At what strain along a shortest lattice vector under uniaxial stress does the minimum direct gap of GaSe (single layer) reach 2.074 eV, within 0.010 eV? This is determined by calculations with PBEsol in GPAW. The runs are restricted to the settings -0.8, 0, +0.8 and +1.6 %. Intermediate values cannot be computed.

The first run, at 0 %, gives 2.212 eV. As the value is above the target and one run cannot show the direction, the next run is at +1.6 %. The result is 2.068 eV. This is within the tolerance, and the search ends here.